This search looks for the thickness of a film with (001) faces that gives ScAg2 (I4/mmm) a mean nearest-neighbour distance of 2.949 Å, allowing 0.002 Å. All runs are done in SIESTA 5.4.2 with optB88-vdW. The available settings are restricted to 4.5, 9, 13.5 and 17.9 Å.

Starting point: 9 Å, with a result of 2.927 Å. The result falls short of the target, and one run gives no direction. The second run, at 17.9 Å, yields 2.919 Å.

The value moved away from the target, so the setting is changed the other way, to 4.5 Å. Result: 2.950 Å. The value is within the tolerance. The search ends.